The aim is to find the shear strain between [0001] and [1-100] at which the Fermi velocity of TaPbSe2 (P-6m2) reaches 4.950 ×10⁵ m/s, within 0.005 ×10⁵ m/s. This is determined by a series of PBE calculations in VASP 6.6.1. Calculations are available only at the following settings: 0, +2.25, +4.5 and +6.75 %.

The initial setting is +4.5 %. This gives 4.901 ×10⁵ m/s.

As the result falls short of the target and its dependence on the setting is not yet known, a second point is taken at +2.25 %, which gives 4.937 ×10⁵ m/s.

The previous step went the right way without going far enough. A run at 0 %, beyond it, yields 4.951 ×10⁵ m/s.

This agrees with the target of 4.950 ×10⁵ m/s within the tolerance, and the search ends after three runs.

An interpolation between runs places the exact value of 4.950 ×10⁵ m/s at approximately +0.16 %.